The aim is to find, among 12 crystals that contain aluminium, a crystal whose minimum direct gap is 2.557 eV to within 0.200 eV. Candidates were calculated one after another using mBJ in VASP. Before these calculations, all structures were relaxed with PBE. For every candidate, the mean atomic mass is known beforehand and given below.

| candidate | mean atomic mass (u) |
|---|---|
| Li2AlGaGe2 (R3m) | 42.6 |
| LuAlO3 (Cm) | 50.0 |
| AlInAs2 (P-4m2) | 72.9 |
| ScAl4GaN6 (Cm) | 25.6 |
| InAlN2 (P3m1) | 42.5 |
| Na2AlInSi4O12 (C2) | 24.6 |
| Al5Sb2As2P (Cm) | 55.9 |
| Rb6AlGaO6 (Cm) | 50.4 |
| Al7GaN8 (P3m1) | 23.2 |
| Al2Cu2TeSe3 (C2) | 68.2 |
| AlInO3 (R-3c) | 38.0 |
| YSc2Al2N5 (C2/m) | 30.3 |

In earlier results for crystals that contain aluminium, crystals with a higher mean atomic mass have mostly shown a smaller minimum direct gap. This observation is used to choose among the candidates.

The search begins with ScAl4GaN6, which gives 4.561 eV. The next candidate is Li2AlGaGe2, selected for its higher mean atomic mass of 42.6 u, since the previous value was too high. Its result is 0.491 eV. The last two results define a straight line. It reaches the target at a mean atomic mass of about 34.0 u. Among those left, YSc2Al2N5 is closest, at 30.3 u, and gives 2.430 eV. The result falls within the tolerance, so this crystal is the one that was looked for, and the search ends after three runs.